So, for Al2O3 (R-3c), we're looking for the biaxial strain in the (0001) plane where the mean nearest-neighbour distance comes out at 1.879 Å, within 0.001 Å. Each run is a PBE calculation in VASP. The runs available to us cover -1, -0.5, 0, +0.5 and +1 %, and nothing in between.

First we try 0 %, which gives 1.874 Å.

Here is the reasoning. The value is too low, and stretching a crystal usually moves its atoms apart. Following that, we pick +0.5 % and get 1.879 Å.

That is within the tolerance, so we stop.